A screen of crystals of space group P-6m2 for a chosen elastic constant C11

Among 11 crystals of space group P-6m2, we searched for one with an elastic constant C11 of 52 GPa, within 9 GPa, calculating the elastic constant C11 with r2SCAN in VASP for one candidate at a time. Earlier calculations had provided the formation energy for every candidate, as summarised in the following table.

```json
[
  {"candidate": "BaAlGe", "formation energy (eV/atom)": -0.574},
  {"candidate": "BaAlGa", "formation energy (eV/atom)": -0.440},
  {"candidate": "Sc2CuAgO4", "formation energy (eV/atom)": -2.576},
  {"candidate": "Y4As2S3", "formation energy (eV/atom)": -1.905},
  {"candidate": "Ga2CuAgO4", "formation energy (eV/atom)": -1.494},
  {"candidate": "Sn2SbBr", "formation energy (eV/atom)": -0.243},
  {"candidate": "Al2CuAgO4", "formation energy (eV/atom)": -2.285},
  {"candidate": "KPb2PCl2", "formation energy (eV/atom)": -1.075},
  {"candidate": "BaAlSn", "formation energy (eV/atom)": -0.565},
  {"candidate": "BaAlSi", "formation energy (eV/atom)": -0.470},
  {"candidate": "BaAlPb", "formation energy (eV/atom)": -0.461}
]
```

Among crystals of space group P-6m2, a higher formation energy had mostly gone with a lower elastic constant C11 in earlier results, and this was used to select the next candidate.

The search started with BaAlSn and obtained 97 GPa.

As the result was too high, Sn2SbBr followed, with a higher formation energy of -0.243 eV/atom. It gave 51 GPa.

This crystal was therefore identified as the one sought, and the search ended after two runs.